The strain along [0001] under uniaxial stress is sought at which the volume per atom of Li5AlAgSn (R3m) comes to 16.380 Å³, within 0.020 Å³. The volume per atom is calculated with PET-OMAD-S in UPET 0.3.1. The admissible settings are -2.4, -1.6, -0.8 and 0 %, and no others.

Starting at 0 %: 16.603 Å³.

The value is too high. Given that stretching a crystal usually gives it more volume, the appropriate next setting is -1.6 %. The run with -1.6 % gives 16.391 Å³.

The target is 16.380 Å³, and this result is within the tolerance. Total: two runs.